At which share of Ti replaced by Ga does the lattice parameter a of Ti (hcp) reach 2.894 Å, within 0.001 Å? This is determined here through HSEsol calculations in the unnamed plane-wave code. Only the settings 0, 2.08, 3.12 and 5.56 % are accessible to the calculations.

A first calculation is made at 0 %, with the result 2.901 Å.

An extreme setting was used for the first run, and the resulting value exceeded the target. The remaining settings all lie on one side of it. Of these, 2.08 % came next and gave 2.897 Å.

From the last two runs, a linear estimate puts the target at approximately 3.6 %. The nearest setting that can be used is 3.12 %, which gives 2.894 Å.

With this result inside the tolerance, the search stops.